Calculations with SevenNet-0, run in SevenNet, are used here to find which of 15 crystals that contain caesium has an elastic constant C44 of 14.29 GPa, within a tolerance of 0.70 GPa, testing one candidate at a time. Earlier calculations already provide the volume per atom of each candidate, as listed below.

```
candidate,volume per atom (Å³)
Cs2AgAsCl6 (Fm-3m),29.85
CsLaSn2O6 (P4/mmm),14.35
Cs6IBrO2 (P4/mmm),40.67
Cs2SiF6 (Fm-3m),20.66
CsTlPb2F6 (R3),22.55
CsTlI3 (cubic perovskite),49.39
CsKHfH6O6 (R3),12.22
CsSrH3 (cubic perovskite),23.68
Cs2IBr (P4/mmm),47.41
Cs2HgPbBr6 (P4/mmm),40.08
ThCs2F6 (P-62m),20.06
CsAuC2N2 (R-3),31.47
Cs2SnPbF6 (P4/mmm),22.86
CsNaF2 (R-3m),20.15
Cs2LiLaF6 (Fm-3m),18.99
```

For crystals that contain caesium, earlier results suggest a useful rule: where the volume per atom is larger, the elastic constant C44 is mostly lower. This helps decide which candidate to try.

1. For CsTlPb2F6, tried first, the elastic constant C44 is 13.07 GPa.
2. This is too low, so the next candidate should have a smaller volume per atom: CsNaF2, with 20.15 Å³. It gives 13.81 GPa.

That result lies within the tolerance, which makes this crystal the one being sought. The search ends after two runs.